**Adjusting thickness of a film with (100) faces to reach a target work function in BaAl4 (I4/mmm)**

This search finds the thickness of a film with (100) faces that brings the work function of BaAl4 (I4/mmm) to 3.612 eV, with a tolerance of 0.009 eV. All runs were done with PBE in VASP. Keep in mind that the calculations are available at 6.9, 9.1, 11.4 and 13.7 Å and at no other settings.

Starting at 9.1 Å, we obtain 3.469 eV.

Too low. One run is not enough to know which way to go, so the next run is at 13.7 Å. It gives 3.443 eV.

The last step went the wrong way, so the next run is at 6.9 Å, on the other side. It gives 3.614 eV.

That result is close enough to the target, and the search ends.